# Finding the share of Ru replaced by Rh that gives AlRu (CsCl type) the wanted density

Task: find the share of Ru replaced by Rh at which the density of AlRu (CsCl type) reaches 8.213 g/cm³, within 0.004 g/cm³. Each trial is a PBEsol calculation in Quantum ESPRESSO 7.5. You may choose from 0, 33.3, 66.7 and 100 %, and no other settings are possible.

The search begins at 0 %, which gives 8.073 g/cm³. Since the starting setting was an extreme one and its result came out too low, the search can only move in one direction. Trying 66.7 % gives 8.202 g/cm³. Further along the same way, at 100 %, the result is 8.211 g/cm³. With this, the result is within the tolerance and we stop after three runs.